# Search for a target net spin moment per atom among films with (11-20) faces

Among 8 films with (11-20) faces, one with a net spin moment per atom of 1.363 μB within 0.060 μB is sought. Each candidate is calculated separately using PBEsol in Quantum ESPRESSO.

Values of the mean nearest-neighbour distance from earlier calculations are available for the candidates and are summarised below.

| candidate | crystal structure | film | mean nearest-neighbour distance (Å) |
|---|---|---|---|
| MgNiO2(11-20) | R-3m | 6.0 Å | 1.994 |
| CoRh(11-20) | WC type | 7.9 Å | 2.452 |
| TiN(11-20) | WC type | 10.1 Å | 2.043 |
| Cr2SbTe(11-20) | P-6m2 | 4.0 Å | 2.662 |
| CoNi(11-20) | WC type | 6.1 Å | 2.369 |
| CoPd(11-20) | WC type | 7.9 Å | 2.420 |
| FeCo(11-20) | R-3m | 3.7 Å | 2.342 |
| Ti4AlCoN2(11-20) | P-6m2 | 5.9 Å | 2.110 |

Earlier results for films with (11-20) faces show that those with a larger mean nearest-neighbour distance mostly have a larger net spin moment per atom. This was used to guide the choice.

For the first candidate, CoPd(11-20), the result is 1.149 μB. Because the result is too low, CoRh(11-20) is calculated next, as its mean nearest-neighbour distance of 2.452 Å is larger. It gives 1.344 μB. With this result the search is complete: this crystal is the one required.